**Finding the shear strain between [100] and [001] at which K3Ta2NbO9 (P4/mmm) has a desired mean nearest-neighbour distance**

Using the unnamed code with r2SCAN, we searched for the shear strain between [100] and [001] that brought the mean nearest-neighbour distance of K3Ta2NbO9 (P4/mmm) to 2.1535 Å, within a tolerance of 0.0010 Å. Only the settings 0, +2.25, +4.5 and +6.75 % were available for the calculations.

The first run, at 0 %, gave 2.1605 Å. With the first result too high at an end of the available range, all remaining candidates lay on a single side. +2.25 % was tried next and gave 2.1541 Å. This met the target of 2.1535 Å within the tolerance, completing the search after two runs.